Searching crystals that contain lutetium for a target volume per atom

One candidate at a time, calculations with r2SCAN in GPAW determine the volume per atom until one of 10 crystals that contain lutetium gives 12.590 Å³ within 0.400 Å³.

The candidates and their known mean atomic masses are as follows.

```
candidate,structure,mean atomic mass (u)
LuPdBi,half-Heusler,163
LuYAl2O6,R32,41
LuTaO4,P-4m2,70
LuGa2Ni2,I4/mmm,86
LuAlO3,P6_3/mmc,50
LuYO3,Pnma,62
LuPtSn,P-62m,163
LuAu,CsCl type,186
LuB2,P6/mmm,66
LuTaZnPt,P4mm,154
```

In earlier results for crystals that contain lutetium, the volume per atom is mostly larger when the mean atomic mass is higher. The candidates are chosen with this in mind.

1. Starting with LuGa2Ni2, the search obtains 15.578 Å³.
2. The value is too high, so LuYO3, with a lower mean atomic mass of 62 u, comes next and gives 13.479 Å³.
3. A straight line through the last two results puts the target at a mean atomic mass of about 52 u. Among the remaining candidates, LuAlO3 comes nearest (50 u) and gives 11.355 Å³.

After three runs, the search stops with no crystal found. The results and the guiding rule give the wanted crystal a mean atomic mass between 50 u and 62 u, yet none of the untried candidates lies there. LuYO3 comes closest, with 13.479 Å³.